This section determines, by RPBE calculations in VASP 6.6.1, the shear strain between [0001] and [1-100] that brings the Fermi velocity of Ru (hcp) to 6.501 ×10⁵ m/s with a tolerance of 0.010 ×10⁵ m/s. Runs may be carried out at 0, +1.12, +2.25 and +3.38 %, and at no other settings.

The search begins at 0 %, where the value is 6.626 ×10⁵ m/s. Next is +2.25 %, which gives 6.539 ×10⁵ m/s. It was chosen because the first run, at an extreme of the range, gave a value above the target, so only one side of the range was left to search. The last two points, joined by a straight line, meet the target at around +3.2 %. Taking the nearest available setting, +3.38 %, the result is 6.471 ×10⁵ m/s. None of the available settings gives a result within tolerance. The nearest is +3.38 %, at 6.471 ×10⁵ m/s. The target, 6.501 ×10⁵ m/s, lies between the results for the neighbouring settings +2.25 % and +3.38 %, and a straight line between these reaches it at about +2.9 %.